Thickness of a hydrogen-capped film with (110) faces required for a target minimum direct gap in SiC (zinc blende)

The task is to find the thickness of a hydrogen-capped film with (110) faces at which the minimum direct gap of SiC (zinc blende) reaches 1.813 eV, within 0.040 eV. This is determined by calculations with PBE in SIESTA. Settings other than 6.2, 9.3, 12.3 and 15.4 Å cannot be run.

The search starts at 6.2 Å, with a result of 2.502 eV. Run 1 was made at an extreme setting. Its result exceeds the target, which leaves the settings on one side as the only candidates. 9.3 Å follows and yields 2.049 eV. Direction correct, step insufficient. The next run at 12.3 Å gives 1.836 eV. The result is within the tolerance, so no further runs are needed. Total: three runs.

The following table lists all runs in chronological order.

| thickness (Å) | minimum direct gap (eV) |
|---|---|
| 6.2 | 2.502 |
| 9.3 | 2.049 |
| 12.3 | 1.836 |